Selecting from crystals of three elements a crystal of given Young's modulus

This section follows a search among 12 crystals of three elements for a Young's modulus of 153.85 GPa, within 5.00 GPa, in which the candidates are calculated one at a time with PBE+D3 in CP2K 2026.2. The table below gives the mean nearest-neighbour distance of every candidate, taken from earlier calculations.

| candidate | structure | mean nearest-neighbour distance (Å) |
|---|---|---|
| Al2SbAs | P3m1 | 2.5348 |
| In2TeSe | R3m | 2.7704 |
| K4HF3 | P4/mmm | 2.6949 |
| AlInBi2 | R3m | 2.8170 |
| RbNa3F4 | Pm-3m | 2.5442 |
| ZnGeN2 | R3m | 1.8914 |
| ZnCdTe2 | P3m1 | 2.7142 |
| In2SeS | R3m | 2.6101 |
| Rb2IBr | P4/mmm | 3.7443 |
| AlBAs2 | P-4m2 | 2.2275 |
| In2SeS | P-3m1 | 2.6097 |
| GaGeSn2 | Cm | 2.7693 |

Earlier results for crystals of three elements show that those with a larger mean nearest-neighbour distance mostly have a lower Young's modulus. This guides the choice among the candidates.

A first calculation, for RbNa3F4, gives 49.99 GPa. Being too low, this points towards a smaller mean nearest-neighbour distance. The candidate ZnGeN2, with a mean nearest-neighbour distance of 1.8914 Å, gives 184.84 GPa. A straight line through the last two results puts the target at a mean nearest-neighbour distance of about 2.0414 Å. Of the candidates left, AlBAs2 comes nearest, with 2.2275 Å, and it gives 153.68 GPa. That agrees with 153.85 GPa within the tolerance, so this crystal is the one we were looking for.